**Matching a target in-plane stress in Si4Ge (R3m) by varying the biaxial strain in the (0001) plane**

The biaxial strain in the (0001) plane is sought at which the in-plane stress of Si4Ge (R3m) reaches -2.993 GPa, within 0.300 GPa. This is answered by calculations with PET-MAD-S 1.6 in UPET. The runs are limited to -1.5, -0.75, +0.75 and +1.5 %.

First, +1.5 % is tried. It gives 2.839 GPa.

The present value is too high. The side to search is set by a known relation: more stretching needs more tensile stress. Accordingly -0.75 % is used. It yields -1.388 GPa.

By a linear estimate, about -1.60 % is needed. This is rounded to -1.5 %. There, -2.948 GPa is obtained.

The tolerance is met, so no further runs are needed.